Mg (hcp): finding the biaxial strain in the (0001) plane that gives a chosen mean nearest-neighbour distance

We seek the biaxial strain in the (0001) plane at which the mean nearest-neighbour distance of Mg (hcp) comes to 3.1575 Å, within 0.0010 Å. Each run is a calculation with SevenNet-l3i5 in SevenNet. The settings open to calculation are 0, +0.5, +1 and +1.5 %.

Starting at 0 %, we obtain 3.1773 Å. With the first run at the edge of the range and its value too high, one side of the range is closed. The next run is at +1 %. Its value is 3.1633 Å. A linear estimate from the last two runs puts the target near +1.41 %. We run at +1.5 %, the closest available setting, and obtain 3.1577 Å. This lies within the tolerance. The search ends here.